**Tuning the lattice parameter c of AlGa3In2As6 (Cm) by share of As replaced by Sb**

The question here is at which share of As replaced by Sb the lattice parameter c of AlGa3In2As6 (Cm) comes within 0.040 Å of 10.564 Å. I answered it with PET-OMat-S calculations in UPET 0.3.1. My runs can be set up at 0, 16.7, 66.7, 83.3 and 100 % and nowhere else.

The first run, at 16.7 %, gives 10.096 Å. Too low, but from one run alone I could not tell which way to move. A second run at 0 % gives 9.944 Å.

Drawing a straight line through the last two points puts the target at about 68 %. At 66.7 %, the closest available setting, the result is 10.433 Å. A straight line through the two latest runs points to about 85 %. The nearest available setting is 83.3 %, where I obtained 10.582 Å. I accepted this value, since it lies within the tolerance, and made no further runs.